This search covers 8 single layers, and the aim is an ionisation energy of 4.79 eV within 0.04 eV. Candidates are calculated one by one with RPBE in Quantum ESPRESSO.

Listed below is the mean nearest-neighbour distance of every candidate, as obtained in earlier calculations.

```
candidate  mean nearest-neighbour distance (Å)
WMoSe4                                   2.555
InTe                                     2.888
MoTe2                                    2.755
MoSe2                                    2.559
MoS2                                     2.423
VS2                                      2.381
InSe                                     2.707
WMoTe4                                   2.758
```

For single layers, earlier results point to a link: a larger mean nearest-neighbour distance usually comes with a lower ionisation energy. The search uses this as a guide.

A first calculation, for VS2, yields an ionisation energy of 5.87 eV. Since the result is above the target, the next candidate has a larger mean nearest-neighbour distance. The choice is WMoTe4 (2.758 Å), which gives 4.65 eV. According to a straight line through the last two points, a mean nearest-neighbour distance of about 2.715 Å should meet the target. The closest remaining choice, InSe at 2.707 Å, gives 5.84 eV. From a linear estimate through the last two results, the target lies near a mean nearest-neighbour distance of 2.752 Å. The closest remaining candidate is MoTe2, at 2.755 Å, which gives 4.79 eV. This crystal is the one the search was looking for, found after four runs.